Calculations with PBEsol, performed in VASP 6.6.1, are used to find the strain along [100] under uniaxial stress at which FeCoNi (Imm2) has a density of 8.94 g/cm³, allowing a deviation of 0.01 g/cm³. Calculations are available only at the settings -2, -1, 0, +1 and +2 %.

At 0 %, the first calculation yields 9.01 g/cm³. It is established that stretching a crystal usually lowers its density. Since the value so far is too high, the search moved to +1 %, where the calculation gave 8.98 g/cm³. A linear estimate from the last two results places the target near +2.3 %. The closest setting that can be used is +2 %, and it yields 8.95 g/cm³. This meets the target of 8.94 g/cm³ within the tolerance, and the search concludes after three runs.